A search of crystals of space group I-4m2 for a specified formation energy

The aim is to find which of 14 crystals of space group I-4m2 has a formation energy of −0.8380 eV/atom within 0.1000 eV/atom. Calculations with r2SCAN in VASP 6.6.1 treat the candidates one after the other.

Earlier calculations give the following values of mean nearest-neighbour distance for the candidates.

```
candidate    mean nearest-neighbour distance (Å)
Ga3B2N5                                    1.761
Cd4TeSeS2                                  2.731
BaSrCu4O4                                  1.976
ZnCd2SeS2                                  2.474
Sc2AsPO8                                   1.705
AlGa2As2P                                  2.415
Hf2SiSnO8                                  1.834
LuCoCuP2                                   2.396
ZrHf5Si2O16                                1.892
TiSiN                                      1.910
NaLiBi2Te4                                 3.121
Ga4InAs5                                   2.479
Zr5HfSi2O16                                1.898
NbAlSiGeO8                                 1.729
```

The choice follows a trend from earlier results: among crystals of space group I-4m2, a larger mean nearest-neighbour distance mostly comes with a higher formation energy. The first candidate is BaSrCu4O4, whose formation energy comes out at −1.5277 eV/atom. Since the result is too low, the next candidate has a larger mean nearest-neighbour distance. AlGa2As2P (2.415 Å) gives −0.5257 eV/atom. A linear estimate from the last two results places the target near a mean nearest-neighbour distance of 2.278 Å. The nearest remaining candidate, LuCoCuP2 with 2.396 Å, yields −0.7831 eV/atom. This makes it the crystal sought, and the search stops here.